## Screening crystals that contain potassium by band gap

Which of 8 crystals that contain potassium has a band gap of 1.2 eV, to within 0.1 eV? The band gap is calculated for one candidate at a time, with PBEsol0 in VASP 6.6.1. The geometries come from an earlier relaxation with PBEsol. The following table gives the known mean atomic mass for each candidate.

```
candidate,structure,mean atomic mass (u)
KLiNb2O6,R3,32.78
K3Bi,P6_3/mmc,81.57
K5CuSb2,R-3m,62.82
KCrSb2S7,C2,50.82
KCl,CsCl type,37.27
KCrAs2S7,C2,42.31
K3As,P6_3/mmc,48.05
K3P,P6_3/mmc,37.07
```

Previous work on crystals that contain potassium shows that a higher mean atomic mass mostly comes with a smaller band gap, which gives us a sensible order in which to try the candidates.

Our first candidate, K3As, gives 1.4 eV. The value lies above the target, and the next choice is therefore KCrSb2S7, with a higher mean atomic mass of 50.82 u. Its result is 2.6 eV. This result for KCrSb2S7 goes against the rule of thumb, moving away from the target. The mean atomic mass is evidently not the only factor, so the search goes on. To bring the value down, we pick a crystal with a higher mean atomic mass: K5CuSb2, at 62.82 u. This gives 2.1 eV. This is too high, so the next candidate should have a higher mean atomic mass: K3Bi, with 81.57 u. It gives 1.2 eV. This is the crystal we were looking for, so the search stops here.